Among 10 crystals that contain copper, a crystal with a density of states near the Fermi level of 0.812 states/eV per atom ± 0.020 states/eV per atom is sought. Candidates are calculated one by one with WC in Elk 10.4.9. The calculations used structures previously relaxed with PBEsol. The mean atomic mass of each candidate is already known:

| candidate | mean atomic mass (u) |
|---|---|
| NiCu3 (Cu3Au type) | 62 |
| AlCuSn (I4mm) | 70 |
| CuRuW2 (I4/mmm) | 133 |
| In2Cu (CdI2 type) | 98 |
| Al3Cu (P4/mmm) | 36 |
| InCu (CsCl type) | 89 |
| Ta2CuRu (I4/mmm) | 132 |
| LiCu2Si (Heusler) | 41 |
| AlCuRh (half-Heusler) | 64 |
| CoCuSi4 (R-3m) | 39 |

For crystals that contain copper, earlier results indicate that the density of states near the Fermi level is mostly higher when the mean atomic mass is higher. This is used to select candidates.

Run 1: CoCuSi4, density of states near the Fermi level 0.276 states/eV per atom. Since the result falls short of the target, the search turns to CuRuW2, whose mean atomic mass is higher, at 133 u. Its result is 0.817 states/eV per atom. This crystal satisfies the tolerance for the target value 0.812 states/eV per atom, which ends the search after two runs.